**MgTe (wurtzite): setting the lattice parameter a by changing the share of Te replaced by Se**

At which share of Te replaced by Se does the lattice parameter a of MgTe (wurtzite) reach 4.29 Å, within 0.02 Å? Calculations with PBEsol in VASP 6.6.1 answer this. Only the values 0, 16.7, 66.7, 83.3 and 100 % can be sampled in the calculations.

We start at 16.7 %. The result is 4.50 Å. The value is too high. With one run, the direction is not yet known. A second run at 0 % gives 4.56 Å. That step went the wrong way. Turning back, the run at 66.7 % gives 4.33 Å. The last two runs, joined by a straight line, point to about 78 %. At 83.3 %, the nearest available setting, the result is 4.28 Å. The value is within the tolerance. No further runs are needed. The search took four runs.